Among 10 crystals of two elements, one is sought whose minimum direct gap equals 4.4 eV within 0.3 eV. The candidates are calculated one after the other with HSE06 in VASP 6.6.1. The crystal structures had been relaxed with PBEsol before these calculations.

Already known for all candidates is the mean atomic mass, listed in the table below.

| candidate | structure | mean atomic mass (u) |
|---|---|---|
| SiO2 | P6_222 | 20.03 |
| CuCl | rock salt | 49.50 |
| SiO2 | P3_121 | 20.03 |
| Nb2O5 | C2/m | 37.97 |
| ZnS | P6_3/mmc | 48.72 |
| AlAs | Pa-3 | 50.95 |
| PtI2 | P2_1/c | 149.63 |
| Si3Ge5 | P-43m | 55.93 |
| Si7Ge | Cm | 33.65 |
| Al2O3 | C2/m | 20.39 |

The choice is guided by earlier results for crystals of two elements: where the mean atomic mass is higher, the minimum direct gap mostly takes a smaller value.

The search begins with SiO2 (P3_121). Its minimum direct gap is calculated to be 8.0 eV. Since the value is too high, a candidate with a higher mean atomic mass is chosen, namely Si3Ge5 (55.93 u). The calculation gives 1.1 eV. The last two results suggest, by a linear estimate, a mean atomic mass of about 38.76 u. Nb2O5 is closest among those left, at 37.97 u. It yields 4.4 eV. The search is thus complete: this crystal meets the requirement within the tolerance.